Goal: a maximum zone-centre phonon frequency without LO shift of 175 cm⁻¹ (tolerance 1 cm⁻¹) for K3P (P6_3/mmc), by adjusting the biaxial strain in the (0001) plane. Method: PBEsol in VASP 6.6.1. The available settings are limited to 0, +1.2, +2.4 and +3.6 %, and I have no runs at any other value.

Starting point: 0 %, result 171 cm⁻¹. Because the first result was too low at the extreme setting, only one side of the range is left to search. I took +1.2 % next and obtained 174 cm⁻¹. The result lies within the tolerance of the target, so no further runs are needed.